Finding the biaxial strain in the (0001) plane that sets the band gap of Sc2Ge2Te5 (P-3m1)

This search looks for the biaxial strain in the (0001) plane at which Sc2Ge2Te5 (P-3m1) has a band gap of 0.65 eV, within 0.01 eV. Each run uses LDA (VWN) in FLEUR. The structures used here come from an earlier relaxation with rev-vdW-DF2. Runs are available only at -1.6, -0.8, 0, +0.8 and +1.6 %.

The first run, at -1.6 %, gives 0.48 eV. The starting setting was the most extreme one available. Its value fell short of the target. Settings on the far side do not exist, so the search moved the other way. With -0.8 %, the value is 0.56 eV. A linear estimate from the last two runs puts the target near +0.10 %. The closest setting is 0 %, which gives 0.63 eV. The value moved toward the target but fell short. So the next run goes further, to +0.8 %. It gives 0.69 eV. The result for 0 % lies on one side of 0.65 eV, and the result for +0.8 % lies on the other. No setting lies between 0 % and +0.8 %. Neither result is close enough. The nearer result belongs to 0 % and is 0.63 eV. A linear estimate for the target setting is about +0.27 %.